Target: a lattice parameter c of 7.91 Å for W4Si3Ge5 (Imm2), give or take 0.01 Å. The setting to find is the pressure. Calculations are done with HISS+SOC in the unnamed code. The available settings are 0, 5, 10 and 15 GPa. There are no runs at any other setting.

The first calculation, at 10 GPa, yields 7.88 Å.

Current value: too low. The physics says that pressure usually shortens the lattice parameters, so the next setting is 5 GPa, and it yields 7.93 Å.

No available setting hits 7.91 Å within the tolerance. The two neighbours 5 GPa and 10 GPa bracket it, and of these 5 GPa is closer, at 7.93 Å. Linear interpolation between them puts the target at about 7.0 GPa.